### Finding the biaxial strain in the (001) plane that gives BaGa4Cu3 (P4/mmm) a chosen volume per atom

Let's find the biaxial strain in the (001) plane at which the volume per atom of BaGa4Cu3 (P4/mmm) hits 19.59 Å³, within 0.02 Å³. We use VASP with PBE for each run. The settings we can run are 0, +0.5, +1 and +1.5 %, and those are the only ones available to us.

At 0 %, our first calculation comes out at 19.38 Å³.

The value so far is too low. We know that stretching a crystal usually gives it more volume, so the next setting should be on the side this points to. That is +0.5 %, and it gives 19.48 Å³.

Putting a straight line through the last two results puts the target at roughly +1.05 %. The closest setting is +1 %, and there we get 19.59 Å³.

This one is on target: +1 % gives 19.59 Å³. In all, we needed three runs.